**Screening crystals of space group Cmc2_1 that contain sulfur by formation energy**

Using PET-OMat-S in UPET, I calculate the formation energy of 11 crystals of space group Cmc2_1 that contain sulfur one at a time until one gives −1.05 eV/atom within 0.03 eV/atom. The mean atomic mass of each candidate is already known and is listed below.

```json
[
  {"candidate": "Cd2HgS3", "mean atomic mass (u)": 86.9},
  {"candidate": "MgZn2Se2S", "mean atomic mass (u)": 57.5},
  {"candidate": "Mg3Se2S", "mean atomic mass (u)": 43.8},
  {"candidate": "MoCS", "mean atomic mass (u)": 46.7},
  {"candidate": "Zn2CdS3", "mean atomic mass (u)": 56.6},
  {"candidate": "Na6ZnSe2S2", "mean atomic mass (u)": 38.7},
  {"candidate": "MgCd2Se2S", "mean atomic mass (u)": 73.2},
  {"candidate": "Cd3SeS2", "mean atomic mass (u)": 80.1},
  {"candidate": "Mg2ZnSe2S", "mean atomic mass (u)": 50.7},
  {"candidate": "Cu2GeSe2S", "mean atomic mass (u)": 65.0},
  {"candidate": "ZnCd2S3", "mean atomic mass (u)": 64.4}
]
```

I chose candidates with this in mind: among crystals of space group Cmc2_1 that contain sulfur, earlier results show that the formation energy is mostly higher where the mean atomic mass is higher.

I start with Cd2HgS3, whose formation energy comes out at −0.47 eV/atom. That is too high, so I take a crystal with a lower mean atomic mass next: Cu2GeSe2S, with 65.0 u. It gives −0.25 eV/atom. The result for Cu2GeSe2S moved away from the target, against the rule of thumb, so the mean atomic mass is not all that counts. I continue the search. To bring the value down, I pick Na6ZnSe2S2, with a lower mean atomic mass (38.7 u), and get −1.04 eV/atom. With this result, the search is complete. This is the crystal I was after.